## Screening of crystals that contain oxygen for a target band gap

Sought: a crystal, out of 10 crystals that contain oxygen, whose band gap is within 0.060 eV of 4.003 eV. Method: r2SCAN. Program: GPAW. One candidate per run. Lattice parameters and atomic positions come from an earlier relaxation with PBEsol. Each candidate is listed with its mean atomic mass, which is already known.

| candidate | mean atomic mass (u) |
|---|---|
| ZrTiPb2O6 (Fm-3m) | 64.9 |
| Ta2O5 (Cmmm) | 63.1 |
| Nb2PbO6 (R3) | 54.3 |
| YTaSi2O8 (I-4) | 37.8 |
| TaAlO4 (I-4m2) | 45.3 |
| Hf2GeSnO8 (C2/m) | 56.4 |
| LiGaO2 (Pna2_1) | 27.2 |
| ZnSnO3 (R3c) | 46.4 |
| MgSc2Ga2CdO8 (Pm) | 35.3 |
| Sc2TaNbO8 (Immm) | 41.0 |

Trend for crystals that contain oxygen from earlier results: higher mean atomic mass, mostly smaller band gap. The search follows this trend.

Run 1: Ta2O5, band gap 2.645 eV. Below target, so the next choice is YTaSi2O8, with a lower mean atomic mass of 37.8 u. It yields 3.918 eV. By a linear estimate, the target corresponds to a mean atomic mass of roughly 36.1 u. Of those left, MgSc2Ga2CdO8, at 35.3 u, is the closest and yields 3.014 eV. The rule fails for MgSc2Ga2CdO8, whose result is further from the target. The mean atomic mass is not all that counts. Since the result falls short of the target, the search turns to LiGaO2, whose mean atomic mass is lower, at 27.2 u. Its result is 4.021 eV. This is within the tolerance of the target, so this crystal is the one sought.